At which thickness of a film with (100) faces does the band gap of Sr5TeSe4 (I4/m) come to 2.98 eV, within 0.02 eV? This is determined by calculations with HSE06 in the unnamed plane-wave code. Runs can only be made at the following settings: 5, 9.9, 14.9 and 19.9 Å.

Run 1 at 14.9 Å: 2.86 eV. Below target. A run at 5 Å is added to determine the direction and returns 3.20 eV. The target lies between the results at 5 Å and 14.9 Å. The next run, at 9.9 Å, gives 2.99 eV. That meets the target of 2.98 eV within the set tolerance, so no further runs are needed.

The runs described above are listed below in the order in which they were carried out.

| thickness (Å) | band gap (eV) |
|---|---|
| 14.9 | 2.86 |
| 5 | 3.20 |
| 9.9 | 2.99 |